Screening crystals of space group R3m for a wanted maximum zone-centre phonon frequency without LO shift

Out of 10 crystals of space group R3m, which one has a maximum zone-centre phonon frequency without LO shift of 695.9 cm⁻¹, to within 30.0 cm⁻¹? I calculated the candidates one by one with PBEsol in the unnamed plane-wave code.

Here is the mean nearest-neighbour distance for each candidate, taken from earlier calculations:

| candidate | mean nearest-neighbour distance (Å) |
|---|---|
| BaSrHf2O6 | 2.2189 |
| TaWMoC2 | 2.1341 |
| Hf4TiC2N3 | 2.2270 |
| CsLiTaNbO6 | 1.9966 |
| Zn3Cd2SeS4 | 2.3786 |
| GaHgSbTe | 2.6770 |
| GeSnSeS | 2.7253 |
| Ga3B2P5 | 2.1308 |
| Ga4In3Sb7 | 2.6933 |
| Nb3CN | 2.1686 |

Among crystals of space group R3m, the earlier results show a trend: a larger mean nearest-neighbour distance mostly comes with a lower maximum zone-centre phonon frequency without LO shift. This tells us where to look.

I started with GaHgSbTe, whose maximum zone-centre phonon frequency without LO shift comes out as 205.6 cm⁻¹.

Too low, so the next choice is BaSrHf2O6, whose mean nearest-neighbour distance is smaller at 2.2189 Å. The result is 837.3 cm⁻¹.

The linear estimate from the last two results is a mean nearest-neighbour distance of roughly 2.3214 Å. Zn3Cd2SeS4, with 2.3786 Å, is the closest of those left, and its result is 335.3 cm⁻¹.

A straight line through the last two results puts the target at a mean nearest-neighbour distance of about 2.2639 Å. Of the remaining candidates, Hf4TiC2N3 is closest, at 2.2270 Å, and it gives 680.3 cm⁻¹.

With this result the crystal counts as a match for 695.9 cm⁻¹, and no further candidates need to be checked.